We want the biaxial strain in the (100) plane that brings the density of states near the Fermi level of TiNiSi (Pnma) to 0.632 states/eV per atom, with a tolerance of 0.004 states/eV per atom. To find it, we run calculations with LDA in CP2K at several settings. All crystal structures were first relaxed with PBE, and the calculations were then done on those structures. Keep in mind that results can be obtained for -1.5, 0, +1.5 and +3 % only, so those are the settings we can check.

We start at 0 %. The result is 0.567 states/eV per atom. The result falls short, and we do not yet know which way to move. Trying +3 % gives 0.632 states/eV per atom. That is close enough to the target of 0.632 states/eV per atom, and we can stop.